Which of the crystals that contain barium has the wanted bulk modulus

Which of 13 crystals that contain barium has a bulk modulus of 103.73 GPa, within 5.00 GPa? We calculate the bulk modulus for one candidate at a time, using PET-OMat-S in UPET. We start from values found in earlier calculations. The following table gives the volume per atom for each candidate.

```
candidate             volume per atom (Å³)
Ba2NbAlSe6 (P4/mmm)                   27.0
BaMnPb2 (I4/mmm)                      33.8
BaCaMo2O8 (I-4)                       15.5
BaZrFe2O6 (P4/mmm)                    12.1
BaFe2PbO6 (P4/mmm)                    12.6
BaSrRu2O6 (Fm-3m)                     12.9
K3BaSe2Br (P4/mmm)                    41.5
Ba2InPO6 (P4/mmm)                     13.8
Ba2AlSb (Amm2)                        38.2
Ba2CuWSe6 (I4/m)                      26.6
BaSr3Pb4 (Cm)                         39.0
Ba2SrCaLi4Bi4 (C2/m)                  30.8
BaSrPt2AsP (P-3m1)                    24.5
```

Among crystals that contain barium, a larger volume per atom has mostly gone with a lower bulk modulus in earlier results. This helps us decide which candidate to try.

We begin with K3BaSe2Br. Its bulk modulus comes out as 20.23 GPa.

The value is below the target. We therefore choose BaSrPt2AsP, which has a smaller volume per atom of 24.5 Å³, and obtain 73.62 GPa.

From the last two points, a straight line gives a volume per atom of about 14.9 Å³ for the target. We pick BaCaMo2O8, whose volume per atom of 15.5 Å³ is nearest, and obtain 61.10 GPa.

This is a setback. BaCaMo2O8 lands further from the target, contrary to the rule of thumb, which shows that the volume per atom is not the only factor. We keep searching. We are below the target, so the next crystal should have a smaller volume per atom. BaZrFe2O6 fits, with 12.1 Å³, and gives 147.00 GPa.

The last two results define a straight line. It reaches the target at a volume per atom of roughly 13.8 Å³, so we take Ba2InPO6, with 13.8 Å³. The result is 106.43 GPa.

This crystal meets the target of 103.73 GPa. The search took five runs.